## Finding the strain along [0001] under uniaxial stress that gives TiVCN (R3m) a chosen density

The task is to find the strain along [0001] under uniaxial stress that brings the density of TiVCN (R3m) to 5.59 g/cm³, within 0.01 g/cm³. Each run is an r2SCAN calculation in GPAW. Only the settings -1.2, 0, +1.2 and +2.4 % are open to us.

First run: at 0 %, the result is 5.56 g/cm³. So far the value is too low. We know that stretching a crystal usually lowers its density. The search therefore moves to -1.2 %. The result is 5.60 g/cm³. This falls within the tolerance. No further runs are needed.